Calculations with r2SCAN+rVV10+SOC in the unnamed plane-wave code were used to locate the share of Ru replaced by Cd at which the lattice parameter a of RuO2 (rutile) came to 4.467 Å, within 0.005 Å. Only the settings 0, 6.25, 12.5 and 25 % were available for the calculations.

The starting point was 12.5 %, with a result of 4.534 Å. The value so far was too high, so a second calculation was performed at 6.25 % to determine the direction. This gave 4.500 Å. Drawing a straight line through the last two points gave an estimate of about 0.2 %. The nearest available setting was 0 %, which gave 4.467 Å. The target of 4.467 Å was thus met within the tolerance, and no further runs were made.

For reference, the complete set of runs is tabulated below in the order of execution.

| share replaced (%) | a (Å) |
|---|---|
| 12.5 | 4.534 |
| 6.25 | 4.500 |
| 0 | 4.467 |